Finding the biaxial strain in the (001) plane that gives ScGa2InO6 (Cm) a desired band gap

To find out which biaxial strain in the (001) plane gives ScGa2InO6 (Cm) a band gap of 2.07 eV, within 0.02 eV, we carry out a series of PBE calculations in SIESTA. Before these calculations, all structures were relaxed with PBEsol. Calculations are available only at the following settings: 0, +1, +2 and +3 %.

A first calculation at 0 % yields 2.28 eV. Starting at the limit of the range, the first run gave too high a value. The remaining settings all lie on one side of it. Of these, +2 % comes next. Its run gives 2.06 eV. With that, the target is met within the tolerance, and the search ends. For reference, an interpolation between the runs gives about +1.91 % for exactly 2.07 eV.